**A search of crystals of space group Pm that contain nitrogen for a given lattice parameter b**

Which of 11 crystals of space group Pm that contain nitrogen reaches a lattice parameter b of 3.292 Å, within 0.010 Å? Candidates are calculated one after another with PET-OMat-S+D3(BJ) in UPET.

Known mean atomic mass for all candidates is listed below.

| candidate | mean atomic mass (u) |
|---|---|
| Ta3B3N8 | 49 |
| Y3Al3Sb2N8 | 44 |
| Sc6AlInN8 | 33 |
| V3B3N8 | 21 |
| Sc2Al3B3N8 | 20 |
| SiGe3Sn2N8 | 43 |
| Hf3Ge3N8 | 62 |
| Si5SnN8 | 27 |
| ScAlIn4N6 | 51 |
| HfSi2N4 | 42 |
| HfSi4GeN8 | 34 |

For crystals of space group Pm that contain nitrogen, earlier results link a higher mean atomic mass to a larger lattice parameter b in most cases. This trend guides which candidate comes next.

Candidate one, Sc2Al3B3N8, yields 2.993 Å. The result is below target. Next is SiGe3Sn2N8, with a higher mean atomic mass of 43 u, giving 3.165 Å. The last two results, joined by a straight line, point to a mean atomic mass of about 60 u. Next is Hf3Ge3N8 (62 u): 3.294 Å. Hf3Ge3N8 yields 3.294 Å and satisfies the target of 3.292 Å.